We look for the pressure that gives Al4As2PN (R3m) a density of 3.44 g/cm³, within 0.01 g/cm³. Each run is a PET-OMAD-S calculation in UPET 0.3.1. Runs were possible at a fixed set of settings only. These were 0, 3, 6 and 9 GPa.

At 0 GPa, the calculation gives 3.33 g/cm³.

It is known that pressure raises the density. With the value too low, the search turns to 3 GPa. The result there is 3.44 g/cm³. That meets the target of 3.44 g/cm³, so the search is over.